### Matching a desired effective hole mass within crystals of space group P6_3mc

Among 10 crystals of space group P6_3mc, the one with an effective hole mass of 0.251 mₑ, within 0.020 mₑ, was sought. The effective hole mass was calculated for one candidate at a time with GLLB-SC in GPAW 26.7.0. Before the present calculations, all structures had been relaxed using PBE.

The candidates are listed below together with their minimum direct gap, as determined in earlier calculations.

```
candidate  minimum direct gap (eV)
MgZnSe2                        2.8
ZnTe                           1.8
Si2GeC3                        4.5
K6ZnTe4                        3.8
MgBeSe2                        4.5
ZnS                            3.5
Mg3Te2Se                       3.9
CdS                            2.3
GeSiC2                         4.3
Zn3Te2Se                       1.1
```

The selection was guided by earlier results for crystals of space group P6_3mc, in which a larger minimum direct gap is mostly accompanied by a larger effective hole mass. The search was begun with GeSiC2, for which 0.579 mₑ was obtained. As the value exceeded the target, MgZnSe2, whose minimum direct gap is smaller at 2.8 eV, was calculated next and gave 0.419 mₑ. Drawing a straight line through the last two results gives a minimum direct gap of about 1.2 eV. Calculation of Zn3Te2Se, the nearest remaining candidate at 1.1 eV, yielded 0.239 mₑ. This crystal was therefore identified as the one sought, after three runs.